# Share of O replaced by N as a means of setting the gap between filled and empty levels of MgZnO2 (Cm)

The question addressed here is what share of O replaced by N gives MgZnO2 (Cm) a gap between filled and empty levels of 0.09 eV, within 0.02 eV. It is answered by a sequence of LDA calculations in SIESTA. The structural parameters on which these values rest were obtained in an earlier relaxation with PBE. Calculations are available only at the following settings: 0, 5.56, 8.33 and 16.67 %.

Starting at 0 %, the value obtained is 1.86 eV. At the extreme setting used first, the value was too high. This leaves only the settings on one side to be tried. The run at 5.56 % gives 0.08 eV. This lies within the tolerance around the target of 0.09 eV, and the search ends after two runs. An interpolation between the calculated points places the exact value of 0.09 eV at roughly 5.53 %.